Which of 11 crystals that contain calcium has a density of 6.1 g/cm³, within 0.2 g/cm³? I calculated the density with PBEsol in VASP, one candidate at a time. Each candidate's mean atomic mass was available before the search:

| candidate | structure | mean atomic mass (u) |
|---|---|---|
| CaMnFeAs2 | I-4m2 | 60.1 |
| CaMgSc4Se8 | F-43m | 62.6 |
| CaAg3 | Cu3Au type | 90.9 |
| Ca2BrCl3 | P-6m2 | 44.4 |
| CaMgAl4O8 | F-43m | 21.5 |
| BaCaHf2O6 | I-42m | 63.0 |
| Ca2ZrHfO6 | P4/mmm | 44.6 |
| CaLa3In4 | I4mm | 114.5 |
| Ca3Zn4Sb4 | Immm | 79.0 |
| Ca2Ge | Pnma | 50.9 |
| CaAlPO | P6_3mc | 28.5 |

To pick the next candidate, I leaned on a pattern seen in earlier results for crystals that contain calcium: where the mean atomic mass is higher, the density is mostly higher as well.

The search opens with CaMgAl4O8, whose density turns out to be 3.5 g/cm³. The value is too low, so the next candidate has a higher mean atomic mass: CaMnFeAs2, at 60.1 u, giving 6.0 g/cm³. So CaMnFeAs2 it is, with 6.0 g/cm³. That took two runs.